We searched for the biaxial strain in the (111) plane that brought the density of FeSi (P2_13) to 6.634 g/cm³, to within 0.020 g/cm³, using PBEsol calculations in GPAW. Only a fixed set of settings was available for the simulations: -2, -1, 0, +1 and +2 %.

Starting at +2 %, the calculation returned 6.262 g/cm³.
With the current value too low, the search drew on a basic fact: stretching a crystal usually lowers its density. Following it, the next run was made at 0 % and gave 6.444 g/cm³.
Drawing a straight line through the two latest results suggested about -2.1 %. The nearest setting, -2 %, gave 6.628 g/cm³.
That settled it. The result lay within the tolerance, and three runs had been enough.